### Tuning the volume per atom of TiNiSi2 (P4/mmm) through the strain along [001] under uniaxial stress

The aim of this part of the work was to locate the strain along [001] under uniaxial stress for which the volume per atom of TiNiSi2 (P4/mmm) equals 12.651 Å³ within a tolerance of 0.008 Å³. The calculations were carried out with PBEsol in CP2K. Since runs are possible only at 0, +1, +2 and +3 %, the answer is restricted to these values.

At 0 %, the initial run gives 12.546 Å³. It is known that stretching a crystal usually gives it more volume. As the current result was too low, this pointed to +1 % as the next setting, and the run there gave 12.598 Å³. From a linear estimate through the previous two runs, the target should lie at about +2.0 %. The closest setting that can be used is +2 %, and it gives 12.652 Å³. The result is thus within the tolerance, and the search concluded after three runs in total.